I looked among 10 crystals of space group Cc for a minimum direct gap of 2.08 eV, within 0.10 eV. The minimum direct gap was calculated for one candidate after another, with r2SCAN in VASP. I had relaxed the crystal structures with PBE before these calculations. The known mean atomic mass of the candidates is as follows.

```
candidate  mean atomic mass (u)
SnSiO4                     35.1
In2Se3                     93.3
SiGeN2O                    28.9
Al2Se3                     58.2
BaSeS                      82.8
TiSiN2O                    24.0
Si2GeN4                    26.4
GeSeS                      61.2
HfSiN2O                    50.1
Ga2Se3                     75.3
```

I relied on a trend seen in earlier results for crystals of space group Cc: where the mean atomic mass is higher, the minimum direct gap mostly falls. My first calculation was for Si2GeN4. The result is 3.84 eV. The result lies above the target, so the next candidate was GeSeS, with a higher mean atomic mass of 61.2 u. Its result is 2.44 eV. The linear estimate from the last two results is a mean atomic mass of about 70.1 u. Among the remaining crystals, Ga2Se3 with 75.3 u is nearest, and its result is 1.43 eV. I made three runs in total and did not find the crystal I was looking for. By the rule behind the search and the values obtained, its mean atomic mass should lie between 61.2 u and 75.3 u. None of the candidates left untried falls in that window. The nearest value came from GeSeS, with 2.44 eV.